## Adjusting biaxial strain in the (0001) plane to reach a specified in-plane stress in Y2CdP2Br2 (R3m)

Target: an in-plane stress of -0.653 GPa (tolerance 0.100 GPa) for Y2CdP2Br2 (R3m), to be reached by adjusting the biaxial strain in the (0001) plane. Method PET-MAD-S 1.6, code UPET. No settings other than -1.5, -0.75, +0.75 and +1.5 % can be run.

Starting at +0.75 % gives 0.686 GPa. More stretching needs more tensile stress. With the value too high, -1.5 % is the next setting, and it yields -1.450 GPa. A straight line through the last two runs reaches the target at about -0.66 %. The nearest available setting is -0.75 %, which gives -0.712 GPa. That meets the target of -0.653 GPa. Search complete.